The aim is to find, among 12 crystals that contain phosphorus, a crystal whose minimum optical phonon frequency comes to 38.3 cm⁻¹ within 7.0 cm⁻¹. The minimum optical phonon frequency of one candidate at a time is calculated with PBE in Quantum ESPRESSO 7.5.

For every candidate, the mean atomic mass is known in advance and is listed in the following table.

| candidate | structure | mean atomic mass (u) |
|---|---|---|
| KScPBr | R3m | 48.73 |
| La4SbP3 | Pm-3m | 96.29 |
| Al2InP2N | P3m1 | 40.79 |
| InBSbP | R3m | 69.59 |
| Al2B3PN4 | Imm2 | 17.34 |
| Nb2AsP | Imm2 | 72.93 |
| Al3AsP2 | P3m1 | 36.30 |
| Ga4PN3 | P-43m | 43.99 |
| LiPN2 | I-42d | 16.48 |
| NbPO5 | P4/nmm | 29.12 |
| KPb2PCl2 | P-6m2 | 92.56 |
| KZnP | P6_3/mmc | 45.15 |

Since earlier results for crystals that contain phosphorus show that those with a higher mean atomic mass mostly have a lower minimum optical phonon frequency, the mean atomic mass served as a guide in choosing the next candidate. For Nb2AsP, the first crystal tried, the result is 154.5 cm⁻¹. Since the value lies above the target, the search moves to a higher mean atomic mass and takes La4SbP3 (96.29 u), which yields 41.5 cm⁻¹. With this the search ended, since this crystal meets the target of 38.3 cm⁻¹, after two runs in total.